### Finding the biaxial strain in the (0001) plane that gives MoP (WC type) a chosen mean nearest-neighbour distance

This section looks for the biaxial strain in the (0001) plane at which the mean nearest-neighbour distance of MoP (WC type) comes to 2.447 Å (to within 0.002 Å). The calculations use PBE in GPAW. The choice of settings is limited to -2, -1, 0, +1 and +2 %, and no further values can be calculated.

The first run, at 0 %, gives 2.462 Å. The value so far is too high. Since stretching a crystal usually moves its atoms apart, the next setting to try is -2 %, which gives 2.447 Å. That is close enough to the target to count, and the search ends here.